Among 15 crystals that contain aluminium, the aim was to find one with a bulk modulus of 70 GPa within 8 GPa. The bulk modulus was calculated for one candidate at a time with PBEsol in VASP. The table below gives the formation energy for each candidate, as obtained in previous calculations.

```
candidate           formation energy (eV/atom)
Al2GaBiAs2 (I-4m2)                      −0.164
AlGa2AsP2 (I-4m2)                       −0.422
Al2PN (Pmn2_1)                          −0.791
Al2InBi3 (P3m1)                          0.104
MgAl4CdO8 (F-43m)                       −2.803
Al5B3N8 (Pm)                            −1.174
Al6Sb3As2P (Cm)                         −0.242
AlCdPS (R3m)                            −0.611
V2Al (I4/mmm)                           −0.184
ScAl2BiO6 (R3)                          −2.747
TiAlN2 (P4/mmm)                         −1.519
Al5InP6 (P3m1)                          −0.493
AlGaIn2Sb4 (R3m)                        −0.073
ZrZn2Al (P4/mmm)                        −0.418
TaAlPt2 (P4/mmm)                        −0.808
```

Among crystals that contain aluminium, earlier results showed that the bulk modulus was mostly lower where the formation energy was higher, and candidates were chosen accordingly.

The search began with AlGaIn2Sb4, which gave 47 GPa. The value was below the target. A crystal with a lower formation energy, AlGa2AsP2 at −0.422 eV/atom, was calculated next and yielded 80 GPa. The straight line through the previous two results reached the target at a formation energy of about −0.316 eV/atom. Among those left, Al6Sb3As2P was nearest, at −0.242 eV/atom, and its result was 62 GPa. This crystal was therefore the one sought, and the search ended.